At which biaxial strain in the (001) plane does the minimum direct gap of SiGeN2O (Cm) reach 4.37 eV, within 0.03 eV? We answer this with AM05 calculations in VASP. Calculations are available only at -3.6, -2.4, -1.2 and 0 %.

Starting at 0 % gives 3.93 eV. An end setting was tried first, and its result fell below the target. Settings on one side are left, so -1.2 % is run next, yielding 4.15 eV. A linear estimate from the last two runs points to about -2.4 %. We run the nearest setting, -2.4 %, and obtain 4.36 eV. This is within tolerance, and the search ends.

The following table collects all runs above, in order of execution.

| strain (%) | minimum direct gap (eV) |
|---|---|
| 0 | 3.93 |
| -1.2 | 4.15 |
| -2.4 | 4.36 |